The question is this. At which biaxial strain in the (0001) plane does the band gap of GaIn3Se2S2 (P3m1) reach 1.1 eV, within 0.1 eV? Calculations with PBE+D3(BJ) in VASP 6.6.1 will answer it. The choice of setting is limited. A run can be made at -3, -2, -1 and 0 % only.

The first run, at 0 %, gives 0.6 eV. The value from the first run is too low. That run used the outermost setting, so nothing lies further in that direction. We therefore turn to −2 %, and obtain 0.9 eV.

Drawing a straight line through the last two points, we expect the target near −3.3 %. The run at −3 %, the nearest setting, gives 1.1 eV. That value falls within the tolerance, and the search stops here.